The question is which of 13 crystals of space group P3m1 that contain sulfur comes within 0.06 g/cm³ of a density of 5.22 g/cm³. Calculations with PBEsol in Quantum ESPRESSO check one candidate at a time. The table gives the known mean atomic mass of each candidate.

```
candidate      mean atomic mass (u)
BeCdSeS                       58.11
MgZnHgS3                      64.41
Zn5PbS6                       60.54
MgZn3S4                       43.59
Cd6SeS5                       76.14
Zn4SO3                        42.70
Zn5HgS6                       59.99
Mg8Hg4TeSe4S7                 69.36
Cd2HgS3                       86.93
Cd6TeSeS4                     84.11
Hg2Pb2SeS3                   123.84
MgZn3Se2S2                    55.31
MgGeSnS3                      51.97
```

Earlier results for crystals of space group P3m1 that contain sulfur show a trend: the mean atomic masses and densities mostly rise together. This trend steers the choice of the next candidate.

We start with Zn5PbS6. Its density comes out as 4.78 g/cm³.

Since the value is too low, we choose Mg8Hg4TeSe4S7, whose mean atomic mass is higher at 69.36 u. Its result is 4.54 g/cm³.

The rule of thumb fails for Mg8Hg4TeSe4S7, whose result lies further from the target. Other factors than the mean atomic mass matter too. Since the value is too low, we choose Cd2HgS3, whose mean atomic mass is higher at 86.93 u. Its result is 5.77 g/cm³.

The linear estimate from the last two results is a mean atomic mass of about 79.07 u. The nearest remaining candidate is Cd6SeS5, at 76.14 u, which gives 4.98 g/cm³.

By a straight line through the last two results, the target lies near a mean atomic mass of 79.42 u. Closest among those left is Cd6TeSeS4 with 84.11 u, and it gives 5.20 g/cm³.

The candidate Cd6TeSeS4 meets the target with 5.20 g/cm³, after five runs.